The transverse strain of NbMoS4 (P-6m2) is to be brought to -0.091 %, within 0.020 %, by choosing the strain along [1-100] under uniaxial stress. GFN1-xTB calculations in tblite 0.8.0 are used. Runs can be made at -1, -0.5, +0.5 and +1 % only.

The first run is made at -1 %. The result is 0.201 %.

So far the value was too high. The search moved to +0.5 % because a crystal that is stretched in one direction usually shrinks across it. This run gave -0.091 %. This is close enough to the target. The search took two runs in all.